This part of the data set records a search for the pressure that brings the band gap of MgCdSn2O4 (Pm) to 0.341 eV, to within 0.010 eV, using calculations with LDA in GPAW with local orbitals. The geometries come from an earlier relaxation with PBE+D3(BJ) and were kept as they were for the present calculations. Runs can be carried out at 0, 4, 8 and 12 GPa and at no other settings.

At 12 GPa, the starting point, the calculation yields 0.251 eV. The search began at one end of the settings, where the result turned out too low. Only one direction was left open after that, and the following run, at 8 GPa, gave 0.269 eV. Moving in the same direction as before, since the previous step fell short, the next run at 0 GPa yields 0.494 eV. A straight line through the last two runs reaches the target at about 5.4 GPa. The nearest available setting is 4 GPa, and the run there gives 0.343 eV. With this the search was complete, since the result is within the tolerance.

The table below lists every run described above in the order in which it was carried out.

| pressure (GPa) | band gap (eV) |
|---|---|
| 12 | 0.251 |
| 8 | 0.269 |
| 0 | 0.494 |
| 4 | 0.343 |